## Selecting a crystal from crystals that contain tungsten by its elastic constant C12

Which of 8 crystals that contain tungsten has an elastic constant C12 of 26 GPa, to within 1 GPa? To answer this, the elastic constant C12 is calculated candidate by candidate with PET-MAD-S 1.6+D3(BJ), using UPET 0.3.1.

For each candidate, the formation energy is already known from previous calculations, as the table shows.

<table>
<tr><th>candidate</th><th>formation energy (eV/atom)</th></tr>
<tr><td>WSe2 (P6_3/mmc)</td><td>-0.627</td></tr>
<tr><td>WTeSe (P-6m2)</td><td>-0.330</td></tr>
<tr><td>WSeS (P-3m1)</td><td>-0.812</td></tr>
<tr><td>W2Mo2TeSe7 (P3m1)</td><td>-0.624</td></tr>
<tr><td>WS2 (P6_3/mmc)</td><td>-1.011</td></tr>
<tr><td>WMoSe2S2 (P-6m2)</td><td>-0.871</td></tr>
<tr><td>WMoTe4 (P-6m2)</td><td>-0.200</td></tr>
<tr><td>WAsBr (P6_3mc)</td><td>-0.176</td></tr>
</table>

Since earlier results for crystals that contain tungsten show a lower elastic constant C12 mostly accompanying a higher formation energy, this relation serves as a guide in the search.

As the first candidate we take WSe2. Its elastic constant C12 comes out at 39 GPa.

To bring the value down toward the target, a crystal with a higher formation energy is chosen next: WTeSe, at -0.330 eV/atom, which gives 31 GPa.

Since the result lies above the target, we turn to a crystal with a higher formation energy, namely WMoTe4 at -0.200 eV/atom. It gives 26 GPa.

With this value inside the tolerance, the crystal sought has been found, and the search ends after three runs.